## Search over pressure for a given mean nearest-neighbour distance of LiCuO2 (C2/m)

The runs below seek the pressure at which LiCuO2 (C2/m) has a mean nearest-neighbour distance of 1.9095 Å, within 0.0010 Å. All of them were carried out with optB88-vdW in SIESTA. Runs can be carried out at 0, 2.5, 5 and 10 GPa and at no other settings.

The initial run is made at 0 GPa and gives 1.9264 Å. The result up to here was too high. Given that pressure usually brings the atoms closer together, the appropriate next setting was 2.5 GPa, and it gave 1.9175 Å. From a straight line through the previous two points, the target should lie at about 4.7 GPa. The run at 5 GPa, the closest setting available, returns 1.9099 Å. The result falls within the tolerance around the target 1.9095 Å, which ended the search after three runs.

The runs described above are summarised in the table that follows, listed in the order in which they were run.

```
pressure (GPa)  mean nearest-neighbour distance (Å)
0                                            1.9264
2.5                                          1.9175
5                                            1.9099
```